### What biaxial strain in the (0001) plane gives Sc2Ge2Te5 (P-3m1) the volume per atom we want?

The question here is which biaxial strain in the (0001) plane brings the volume per atom of Sc2Ge2Te5 (P-3m1) to 28.133 Å³, within 0.060 Å³. We answer it with rev-vdW-DF2 calculations in Quantum ESPRESSO. Results can be obtained for -2.25, -1.5, -0.75 and 0 % and nothing in between.

A first calculation at 0 % yields 28.530 Å³. Physics gives a clear hint here, since stretching a crystal usually gives it more volume. As the value so far is too high, the next step is −1.5 %, which yields 27.979 Å³. On a straight line through the last two points, the target sits at about −1.08 %. The closest setting available is −0.75 %, with a result of 28.260 Å³. The search ends without a match. Settings −1.5 % and −0.75 % sit next to each other and bracket the target of 28.133 Å³, but both results miss it by more than the tolerance. Of the two, −0.75 % comes closer, with 28.260 Å³. Drawing a straight line between them puts the target at roughly −1.09 %.

The table below lists every run described above, in the order in which they were made.

```
strain (%)	volume per atom (Å³)
0	28.530
-1.5	27.979
-0.75	28.260
```